At which strain along [0001] under uniaxial stress does the minimum direct gap of AlInCdO4 (R3m) come to 0.980 eV, within 0.010 eV? Calculations with PBE in VASP 6.6.1 are used to answer this. Calculations are available only at the following settings: -2, -1, 0, +1 and +2 %.

At 0 %, the first run yields 1.066 eV. The result exceeds the target. To establish the direction, a second run is made at -2 %. It gives 1.174 eV. From a straight line through the two latest runs, the target lies at about +1.6 %. The nearest setting available is +2 %. It gives 0.950 eV. A straight line through the last two runs reaches the target at about +1.5 %. The nearest available setting is +1 %, which gives 1.008 eV. The target of 0.980 eV falls between the results for +1 % and +2 %, which are neighbouring settings. Both results miss it by more than the tolerance. The nearest is +1 %, which gives 1.008 eV. On a straight line between the two, the target corresponds to roughly +1.5 %.